The search looks among 11 crystals that contain indium for one with a Young's modulus of 44.2 GPa, within 9.0 GPa. Candidates are calculated one by one with PET-MAD-S 1.6 in UPET. Earlier calculations provide the mean nearest-neighbour distance of all candidates. They are listed here.

```json
[
  {"candidate": "GaIn5Sb3As3", "structure": "Cm", "mean nearest-neighbour distance (Å)": 2.66},
  {"candidate": "ScInN2", "structure": "I4_1/amd", "mean nearest-neighbour distance (Å)": 2.24},
  {"candidate": "Y2GaInN4", "structure": "P4/mmm", "mean nearest-neighbour distance (Å)": 2.26},
  {"candidate": "Ga3In2N5", "structure": "R3m", "mean nearest-neighbour distance (Å)": 1.99},
  {"candidate": "Mg3In3Si2", "structure": "Pm", "mean nearest-neighbour distance (Å)": 2.74},
  {"candidate": "AgInTe2", "structure": "P-4m2", "mean nearest-neighbour distance (Å)": 2.80},
  {"candidate": "Li2AlInS4", "structure": "I-4", "mean nearest-neighbour distance (Å)": 2.33},
  {"candidate": "Ga2In4Sb3As2P", "structure": "C2", "mean nearest-neighbour distance (Å)": 2.55},
  {"candidate": "MgIn", "structure": "R-3m", "mean nearest-neighbour distance (Å)": 3.06},
  {"candidate": "Al2InAs3", "structure": "P3m1", "mean nearest-neighbour distance (Å)": 2.48},
  {"candidate": "AlIn3Sb2P2", "structure": "Amm2", "mean nearest-neighbour distance (Å)": 2.57}
]
```

For crystals that contain indium, earlier results link the mean nearest-neighbour distance to the Young's modulus: where the mean nearest-neighbour distance is larger, the Young's modulus is mostly lower. The choice of candidates follows this. ScInN2 comes first and gives a Young's modulus of 296.8 GPa. The target lies below this value, so MgIn, at a larger mean nearest-neighbour distance of 3.06 Å, is calculated next: 45.8 GPa. This crystal meets the target of 44.2 GPa, so the search stops here.